**Finding the pressure that gives HfSn3S8 (P-4m2) a chosen change in volume per atom**

Goal of this search: a change in volume per atom of -2.7 % for HfSn3S8 (P-4m2), with a tolerance of 0.3 %. The setting varied is pressure. Calculations use PBE+D3(BJ) in the unnamed code. Each run must use one of the listed settings. These are 1.5, 3, 4.5 and 6 GPa.

The search begins at 3 GPa, with a result of -4.6 %. This falls short of the target. A single point cannot show the way. At 4.5 GPa, the second run gives -6.4 %. Next comes a linear estimate. The last two runs point to about 1.4 GPa. At 1.5 GPa, the closest setting, the result is -2.5 %. It meets the tolerance. In total the search took three runs.